## Tuning the uniaxial stress of Au3Pt (Cu3Au type) by strain along [111] under uniaxial stress

Using GPAW with PBEsol, we searched for the strain along [111] under uniaxial stress that brought the uniaxial stress of Au3Pt (Cu3Au type) to 0.581 GPa, within a tolerance of 0.100 GPa. Only the settings -1, -0.5, +0.5 and +1 % were available for the calculations.

The starting point was +1 %, with a result of 1.185 GPa. It is known that more stretching needs more tensile stress. As the current value was too high, +0.5 % was tried next and yielded 0.601 GPa. This value fell within the tolerance, so the search was concluded after two runs.